# Finding the strain along [100] under uniaxial stress that gives Nb2AsP (Imm2) a chosen volume per atom

Suppose we need the volume per atom of Nb2AsP (Imm2) to be 16.839 Å³, within 0.006 Å³. We find the strain along [100] under uniaxial stress that achieves this by calculating with PBE in the unnamed code at one setting after another. Runs were not possible at arbitrary settings. We could use -1, -0.5, 0, +0.5 and +1 % and no others.

We begin at -0.5 % and obtain 16.822 Å³. The result so far is too low. Since stretching a crystal usually gives it more volume, the next setting should lie on the side that corrects this, so we ran +0.5 %, which gave 16.884 Å³.

The last two runs define a straight line, and it meets the target at about -0.23 %. Since 0 % is the nearest setting we can use, we run there and find 16.853 Å³. Neither -0.5 % nor 0 % gives a result within the tolerance, although the target of 16.839 Å³ lies between them and they are neighbours among the available settings. We therefore take 0 % as the closest, with 16.853 Å³. If the result changed linearly between the two, the target would be reached at about -0.23 %.